Among 12 crystals of three elements, we look for a mean nearest-neighbour distance of 2.088 Å, within 0.020 Å. Calculations with LDA+U in Quantum ESPRESSO 7.5 test the candidates one after another.

We already have the mean atomic mass for all candidates:

```
candidate         structure  mean atomic mass (u)
ZrTi3O8                Immm                  30.2
Hg4SeS3                P3m1                 122.2
GaCuSe2               I-42d                  72.8
MnCr2S4              spinel                  41.0
CaTiO3                 Pnma                  27.2
CaTiO3     cubic perovskite                  27.2
Cr2CdS4              spinel                  49.2
VCdO3                  Cmcm                  42.3
MgZn3Se4               P3m1                  67.0
SrZrO3     cubic perovskite                  45.4
SrTiO3     cubic perovskite                  36.7
MgZnTe2              P6_3mc                  86.2
```

A rule from earlier results applies to crystals of three elements. Those with a higher mean atomic mass mostly have a larger mean nearest-neighbour distance. So the mean atomic mass guides the choice. We start with MgZn3Se4. The result is 2.428 Å. The value is above the target. Next is CaTiO3 (Pnma), with a lower mean atomic mass of 27.2 u. It gives 2.013 Å. Linear estimate: mean atomic mass near 34.4 u. Of the remaining crystals, SrTiO3 is closest (36.7 u). The calculation gives 2.093 Å. It meets the tolerance. This crystal is the answer, found after three runs.